At which strain along [11-20] under uniaxial stress does the volume per atom of HgSnN2 (R3m) reach 16.28 Å³, within 0.01 Å³? We answer this with PET-MAD-S 1.6 calculations in UPET 0.3.1. Keep in mind that runs can be done at -2.4, -1.2, 0, +1.2 and +2.4 % and nowhere in between.

Start with +1.2 %: the result is 16.39 Å³.

So far the result is too high. We know that stretching a crystal usually gives it more volume, so we move to 0 % and get 16.34 Å³.

Draw a straight line through the last two results: it hits the target near -1.4 %. The nearest setting we can use is -1.2 %, and it gives 16.28 Å³.

That meets the target: -1.2 % gives 16.28 Å³, after three runs.

Here are all the runs from this text, in the order they were carried out.

```
strain (%),volume per atom (Å³)
1.2,16.39
0,16.34
-1.2,16.28
```